Find the strain along [001] under uniaxial stress for which the c-axis lattice thermal conductivity at 300 K of AlB2AsP2 (I-4m2) equals 65.30 W/(m K), within 0.06 W/(m K). The calculations use PBEsol and run in GPAW 26.7.0. The runs can be done at 0, +0.5, +1 and +1.5 %. No other settings are possible.

The first setting is 0 %. The value there is 65.95 W/(m K). Since the first run sits at the end of the range and gives a value that is too high, only one direction is open. We try +1 %. This gives 65.31 W/(m K). That is within the tolerance, and no further run is needed.